# Selection from crystals of four elements for a given formation energy

Looking among 8 crystals of four elements for a formation energy of 0.9906 eV/atom within 0.0200 eV/atom. Formation energy is calculated for one candidate at a time, with PBEsol in VASP.

The candidates, with mean atomic mass as already known:

| candidate | mean atomic mass (u) |
|---|---|
| Ca2MgCuPd (Imm2) | 54.9 |
| MgZn5Te3S3 (P3m1) | 69.2 |
| Sc2AlGaN4 (I-4) | 30.3 |
| GeSnPb2C2 (Imm2) | 105.0 |
| Ta2Nb3WC6 (C2/m) | 74.7 |
| Al5In2AsP6 (Cm) | 44.7 |
| Mo2Sn2N5F5 (Pm) | 42.5 |
| LiZnPSe4 (I-4) | 59.9 |

For crystals of four elements, earlier results link a higher mean atomic mass mostly to a higher formation energy, which guides the next choice.

Start with Ta2Nb3WC6. Its formation energy is -0.5219 eV/atom. That is too low, so the next candidate has a higher mean atomic mass: GeSnPb2C2, with 105.0 u. It gives 0.9983 eV/atom. That meets the target. The search ends with this crystal after two runs.